Using PET-OMat-S in UPET, the minimum optical phonon frequency of 12 crystals of the Cu3Au type is calculated one at a time until one comes to 85.93 cm⁻¹, within 3.00 cm⁻¹.

We already have the mean nearest-neighbour distance of each candidate from earlier calculations. I have listed them here:

| candidate | mean nearest-neighbour distance (Å) |
|---|---|
| TaRu3 | 2.76 |
| Au3Pd | 2.90 |
| HfIr3 | 2.80 |
| V3Zn | 2.68 |
| TaIr3 | 2.77 |
| ZrIr3 | 2.81 |
| HfRh3 | 2.78 |
| AlAg3 | 2.89 |
| PdPt3 | 2.80 |
| AlPt3 | 2.77 |
| TaCo3 | 2.57 |
| TaRh3 | 2.75 |

Earlier results for crystals of the Cu3Au type show that those with a larger mean nearest-neighbour distance mostly have a lower minimum optical phonon frequency, so I used that to guide the choice.

I started with TaRu3, which gave 104.66 cm⁻¹. The value is too high, so the next choice was ZrIr3, whose mean nearest-neighbour distance is larger at 2.81 Å. It came out at 131.08 cm⁻¹. Against the rule of thumb, ZrIr3 took the result further from the target. So the mean nearest-neighbour distance is only part of the picture, and the search continues. Since the result is above the target, I moved to a larger mean nearest-neighbour distance and took Au3Pd (2.90 Å), which gave 86.12 cm⁻¹. That matches the target of 85.93 cm⁻¹ within the tolerance, so this is the crystal I was looking for. It took three runs to find it.